Using GPAW with PBE, we calculate the band gap of 11 crystals that contain oxygen one at a time, until one reaches 4.1 eV within 0.1 eV. From earlier calculations, the formation energy of each candidate is already known. The values are listed below.

```
candidate	structure	formation energy (eV/atom)
Ba2Hf2SO5	Pmmm	-2.912
ZrHf3O8	P1	-3.438
YHO	P4/nmm	-2.290
BaSrTi2O6	P4mm	-3.092
NbWO5	Amm2	-2.344
HfTiO4	I4_1md	-3.197
TiGe2SnO6	Amm2	-1.695
Na6GeO	P-6m2	-0.253
SiGe2SnO8	Cmm2	-1.780
CeSO	half-Heusler	-2.159
W2SeO9	P4/mmm	-1.354
```

For crystals that contain oxygen, earlier results suggest a simple trend: the formation energy and the band gap tend to move in opposite directions, so a higher formation energy mostly means a smaller band gap. We let this trend guide the search.

1. Our starting candidate is Ba2Hf2SO5. Its band gap turns out to be 2.2 eV.
2. This is too low, so we turn to a crystal with a lower formation energy: ZrHf3O8, whose formation energy is -3.438 eV/atom. It gives 4.1 eV.

The result lies within the tolerance, which makes this the crystal sought. No further candidates need to be checked.